### Which of the crystals of space group R-3m that contain nitrogen has the effective electron mass we are after

To find which of 10 crystals of space group R-3m that contain nitrogen reaches an effective electron mass of 0.318 mₑ (within 0.030 mₑ), I calculated candidates one after the other using r2SCAN in GPAW. From calculations done before, the band gap of each candidate is as follows:

| candidate | band gap (eV) |
|---|---|
| RbN3 | 4.469 |
| ZnSiN2 | 2.882 |
| GaAlN2 | 2.930 |
| TaAgN2 | 1.186 |
| NaTaN2 | 1.653 |
| GaInN2 | 1.038 |
| NaN3 | 4.498 |
| CaSnN2 | 0.588 |
| MgGeN2 | 3.017 |
| CaGeN2 | 1.228 |

For crystals of space group R-3m that contain nitrogen, previous results suggest that the band gap and the effective electron mass mostly rise together. Candidates with a larger band gap should therefore have a larger effective electron mass, and I chose on that basis.

Starting with CaSnN2, I got an effective electron mass of 0.276 mₑ. Since the result was too low, I moved to a crystal with a larger band gap, GaInN2 (1.038 eV), and got 0.254 mₑ. Against the rule of thumb, GaInN2 took the result further from the target, which shows that the band gap isn't all that matters. To bring the value up, I chose CaGeN2, with a larger band gap of 1.228 eV, and it gave 0.323 mₑ. That puts it within the tolerance, so I stopped the search with this crystal.